# Selecting among crystals of space group I2_12_12_1 by effective electron mass

Among 10 crystals of space group I2_12_12_1, one with an effective electron mass of 0.54 mₑ is wanted, to within 0.02 mₑ. The effective electron mass is obtained for each candidate in turn with PBE, using VASP.

For each candidate, the band gap is already known from previous calculations and is tabulated below.

```
candidate,band gap (eV)
AlAgSeS,1.47
ZrSeS,1.75
LiGaSeS,2.46
SiTeS,1.17
HfSnS4,0.52
GeSeS,1.85
MgZnGeO4,2.49
AlGaSbAs,0.54
GaBP2,0.91
SnSeS,1.57
```

In earlier results for crystals of space group I2_12_12_1, a larger effective electron mass was mostly found where the band gap was larger. This relation, limited to crystals of space group I2_12_12_1, is used to select candidates.

Beginning with GeSeS, the result is 0.79 mₑ. The result is above the target, which points to a crystal with a smaller band gap. SiTeS, whose band gap is 1.17 eV, gives 0.55 mₑ. This crystal matches the target within the tolerance and is the one sought.